We searched among 10 crystals that contain silver for one with a minimum direct gap of 0.757 eV, within 0.070 eV, calculating the minimum direct gap of one candidate at a time with B3LYP in VASP. We took the crystal structures as previously relaxed with PBEsol. Before any runs were made, the mean atomic mass of every candidate was available, and the table listed it.

| candidate | structure | mean atomic mass (u) |
|---|---|---|
| Ag2IBr | R3m | 105.64 |
| Ag2HIO | Pnma | 71.93 |
| LiAgS2 | Pnnm | 44.73 |
| AgTcO4 | I4_1/a | 44.81 |
| GaCd2AgS4 | Pmn2_1 | 66.33 |
| NaAg2SbTe4 | I-42m | 108.86 |
| Cu7AgO4 | P2/m | 51.39 |
| Cs2AgAuCl6 | I4/mmm | 78.34 |
| GaAgHg2S4 | Pmn2_1 | 88.38 |
| In3AgSb2Te2 | P-4m2 | 118.88 |

Earlier data on crystals that contain silver showed a higher mean atomic mass mostly paired with a smaller minimum direct gap. The next candidate was chosen with this in mind. The search started with NaAg2SbTe4. Its minimum direct gap was 1.232 eV. Since the last result was too high, a candidate with a higher mean atomic mass was taken. For In3AgSb2Te2 (118.88 u), 0.762 eV was obtained. This crystal met the target within the tolerance, and the search ended after two runs.